The question is which biaxial strain in the (11-20) plane brings the density of Zn2TeS (P3m1) to 5.165 g/cm³, within 0.009 g/cm³. Each run uses PBEsol in VASP 6.6.1. The search is limited to runs at -2.25, -1.5, -0.75 and 0 %.

Run one: -0.75 %, with 5.184 g/cm³.

The value so far is too high. Since stretching a crystal usually lowers its density, the next run uses 0 %, which gives 5.139 g/cm³. Between the neighbouring settings -0.75 % and 0 % the result passes 5.165 g/cm³, yet neither result is within tolerance. Closest: -0.75 %, with 5.184 g/cm³. Interpolating linearly gives about -0.43 %.